The aim is to find the share of Sb replaced by As at which InSb (zinc blende) has a maximum zone-centre vibration frequency of 180 cm⁻¹ to within 4 cm⁻¹, using PBEsol in VASP. Calculations can only be run at the following settings: 0, 25, 50, 75 and 100 %.

At 100 % the result is 209 cm⁻¹. Starting from an extreme setting gave a value above the target. That leaves only the settings on one side, and 75 % comes next, at 201 cm⁻¹. A straight line through the last two runs reaches the target at about 9 %. The nearest available setting is 0 %, which gives 171 cm⁻¹. From the last two runs, a linear estimate gives roughly 22 %. The run at 25 %, the closest available, yields 191 cm⁻¹. No available setting hits 180 cm⁻¹ closely enough. It sits between the values for the neighbouring settings 0 % and 25 %, with 0 % the closer at 171 cm⁻¹. A linear estimate between the two reaches the target at about 11 %.